At which biaxial strain in the (110) plane does the volume per atom of Li2O (antifluorite) come to 8.417 Å³, to within 0.020 Å³? Calculations with PBE+D3 in SIESTA 5.4.2 are used to find out. Calculations are available only at the following settings: 0, +1.2, +2.4 and +3.6 %.

The first run, at 0 %, gives 8.103 Å³. Given that the present value is too low and that stretching a crystal usually gives it more volume, the appropriate next setting is +1.2 %. It gives 8.258 Å³. A straight line through the last two points meets the target at about +2.4 %, so the next run is at +2.4 %, the nearest available setting. It gives 8.415 Å³. The deviation from the target is within the tolerance, which ends the search.